### Biaxial strain in the (0001) plane and the volume per atom of SiC (P6_3mc)

We seek the biaxial strain in the (0001) plane at which SiC (P6_3mc) has a volume per atom of 10.479 Å³, within 0.020 Å³. The answer comes from PBEsol calculations in VASP. The available settings are -1, -0.5, 0, +0.5 and +1 %. No others can be used.

First, a run at 0 %. It gives 10.351 Å³. The value so far is too low. It is known that stretching a crystal usually gives it more volume. The next run therefore used +0.5 % and gave 10.444 Å³.

The last step went the right way but not far enough. So the next run is at +1 %, further on. It gives 10.538 Å³. No setting meets the target of 10.479 Å³. It falls between the results for +0.5 % and +1 %, which are neighbours. Both miss the tolerance. +0.5 % comes closest, at 10.444 Å³. Linear interpolation places the target near +0.69 %.